To find out at which biaxial strain in the (0001) plane the strain normal to the plane of BaO (NiAs type) equals -0.448 % within 0.040 %, a series of MACE-MPA-0 runs was made in MACE. The available runs cover -1, -0.5, +0.5 and +1 %, and nothing in between or beyond.

We start at +0.5 %, which gives -0.220 %. The value so far is too high. Since a crystal that is stretched in a plane usually gets thinner across it, the next setting to try is +1 %, which gives -0.437 %. This lands within the tolerance around the target of -0.448 %, so no further runs are needed.